Target: a minimum direct gap of 1.62 eV for SiSe2 (Ibam), within 0.01 eV. The biaxial strain in the (001) plane is varied, and each run is calculated with rev-vdW-DF2 in VASP 6.6.1. Calculations are available only at -3, -1.5, 0, +1.5 and +3 %.

At 0 %, the first run yields 1.66 eV. The result exceeds the target, but one run cannot show the direction. A second run, at -1.5 %, yields 1.62 eV. The result is within tolerance, which ends the search after two runs.